## Screening crystals of 5 elements for a target effective electron mass

Which of 12 crystals of 5 elements has an effective electron mass of 0.26 mₑ, to within 0.01 mₑ? The effective electron mass is calculated with mBJ in VASP 6.6.1, one candidate at a time. The crystal structures had been relaxed beforehand with r2SCAN.

The table below gives the minimum direct gap of each candidate, taken from earlier calculations.

```
candidate            minimum direct gap (eV)
Mg3ZnSi2Ge2N8 (P1)                       4.5
SnH5CI3N2 (Amm2)                         1.2
Cd2Pb2TeSeS2 (Amm2)                      1.7
NaZnCO3F (P-6m2)                         6.0
NaCdAgSiS4 (I-4)                         3.1
CdCuAgSiS4 (I-4)                         1.7
LiCdAgSiS4 (I-4)                         3.1
MgZn2GaInO6 (Pm)                         2.4
LuYTaNbO8 (P2)                           4.5
CdSiGeSnO7 (P1)                          4.5
RbKInAgCl6 (F-43m)                       2.5
MgCdGePbO6 (R3)                          1.7
```

Among crystals of 5 elements, a larger minimum direct gap has mostly gone with a larger effective electron mass in earlier results, and this guides which candidate to try.

1. For the first candidate, MgCdGePbO6, we obtain an effective electron mass of 0.33 mₑ.
2. Too high, so a smaller minimum direct gap is wanted. We take SnH5CI3N2 (1.2 eV), which yields 0.25 mₑ.

This is the crystal that meets the target of 0.26 mₑ, and we stop after two runs.